This section determines the biaxial strain in the (001) plane for which HfTa2Nb2C5 (Imm2) attains a mean nearest-neighbour distance of 2.2505 Å, to within 0.0010 Å, using PBE calculations in GPAW. It should be kept in mind that the runs are restricted to the settings 0, +1, +2 and +3 %.

The search begins at 0 %, where the result is 2.2420 Å. Stretching a crystal usually moves its atoms apart, as is known from physics. With the current value too low, this fixes the side on which the next setting lies, and +2 % was therefore run. Its result was 2.2572 Å. By a linear estimate from the two most recent runs, the target lies at about +1.1 %. The calculation at the nearest available setting, +1 %, gives 2.2501 Å. This result lies close enough to the target, so no further runs are needed.